At which share of Si replaced by Ge does the mean nearest-neighbour distance of Si (P6_3/mmc) come to 2.330 Å, within 0.002 Å? This question is addressed by LDA calculations performed with CP2K 2026.2. No settings other than 0, 12.5, 50, 87.5 and 100 % were included in the calculations.

Starting at 87.5 %, we obtain 2.395 Å. This exceeds the target, and a single run does not indicate the direction of change, so a second run is performed at 12.5 %, giving 2.333 Å. Moving further in the same direction, to 0 %, is required, as the last step did not go far enough. The result is 2.329 Å. As this matches 2.330 Å within the tolerance, the procedure is complete after three runs.